## Which of the elemental crystals reaches the wanted Drude plasma energy?

We calculate the Drude plasma energy of 11 elemental crystals one by one with PBE in VASP until one reaches 3.8 eV within 0.3 eV.

The candidates and their volumes per atom, known from earlier calculations, appear in the table.

```
candidate  structure  volume per atom (Å³)
Y                fcc                 32.32
Au            I4/mmm                 17.93
Ti            P6/mmm                 17.06
Zr               fcc                 23.21
Al            P6/mmm                 17.15
Ag               fcc                 17.83
Li               bcc                 20.17
Sn               bcc                 27.60
Re               fcc                 14.98
Ba               fcc                 64.31
La          P6_3/mmc                 37.25
```

Among elemental crystals, a larger volume per atom mostly goes with a lower Drude plasma energy, according to earlier results. The search uses this to pick candidates.

Our first calculation, for Zr, yields a Drude plasma energy of 6.6 eV. Too high. We therefore turn to La, whose volume per atom is larger at 37.25 Å³, and obtain 3.9 eV. This crystal meets the criterion, and the search closes.